**Finding the biaxial strain in the (010) plane at which Mg4Zn3O7 (Imm2) reaches a target mean nearest-neighbour distance**

Calculations with MACE-MPA-0+D3(BJ) in MACE are used to locate the biaxial strain in the (010) plane at which Mg4Zn3O7 (Imm2) has a mean nearest-neighbour distance of 2.1038 Å, within 0.0030 Å. Calculations are available only at 0, +1, +2 and +3 %.

The search starts at 0 %, where the result is 2.1108 Å.

A value that is too high at the extreme setting of the range leaves only one direction open. The search continued with +1 % and obtained 2.1101 Å.

The last step went in the right direction but not far enough, so the next run is made further on, at +2 %. It gives 2.0932 Å.

The neighbouring settings +1 % and +2 % give results on either side of 2.1038 Å, both outside the tolerance. No setting in the search satisfies it. The best available is +1 %, with 2.1101 Å, while a linear estimate puts the target at about +1.4 %.